At what biaxial strain in the (001) plane does the density of CdS (rock salt) reach 5.86 g/cm³, within 0.02 g/cm³? Calculations with PBEsol in VASP 6.6.1 answer this. We may pick from 0, +1.5, +3 and +4.5 %. No other setting can be run.

Run one is at 0 %. It yields 6.08 g/cm³. Our value is too high. Because stretching a crystal usually lowers its density, the search moves toward +3 %. That run gives 5.85 g/cm³. Close enough. The target of 5.86 g/cm³ is reached, and the search ends after two runs. Interpolating between the runs, the value would be exactly 5.86 g/cm³ near +2.87 %.